We looked for the pressure at which KMgF3 (cubic perovskite) has a minimum direct gap of 7.34 eV, to within 0.04 eV, using PBEsol in the unnamed code. The possible settings were -1, 0, 0.7 and 7.5 GPa, and runs were restricted to these.

We started at 0 GPa, which gave 7.44 eV. The value was above the target. Since the direction was not yet known, we tried 7.5 GPa next and got 8.09 eV. A linear estimate from the last two runs gave about -1.15 GPa. At -1 GPa, the nearest available setting, the result was 7.34 eV. The value was within the tolerance, so we stopped after three runs.